We want to find the thickness of a film with (110) faces at which the minimum direct gap of GaP (zinc blende) reaches 1.925 eV, within 0.020 eV. To answer this, we run PBE+D3(BJ) calculations in GPAW. Before these calculations, the structures were relaxed with a different method, PBEsol. Calculations can be run only at the settings 3.9, 7.7, 11.6 and 15.4 Å.

We start with 15.4 Å and obtain 1.816 eV. Since the first run sat at an extreme setting and gave too low a value, only one direction is left to search. The next run used 11.6 Å. It gave 1.847 eV.

The last step went the right way but not far enough, so we go further, to 7.7 Å. This gives 1.924 eV. This is within the tolerance, so the search ends here.